## Ba2GeTe2Se2 (P2_1/m): the share of Te replaced by S required for a given band gap

The question was at which share of Te replaced by S the band gap of Ba2GeTe2Se2 (P2_1/m) reaches 2.37 eV, within 0.06 eV. It was answered by calculations with HSE06@PBE in GPAW 26.7.0. All structures used here had first been relaxed with r2SCAN. Calculations are restricted to the settings 0, 25, 50, 75 and 100 %, and no others can be run.

A first run was made at 0 % and gave 1.55 eV.

Since the first run already used an extreme setting and its value came out too low, the search could only continue in one direction. The next run was made at 50 %, which gave 2.03 eV.

A straight line through the last two results gives about 85 % for the target. The nearest available setting is 75 %, which gave 2.36 eV.

This agrees with the target of 2.37 eV within the tolerance. In total, three runs were made.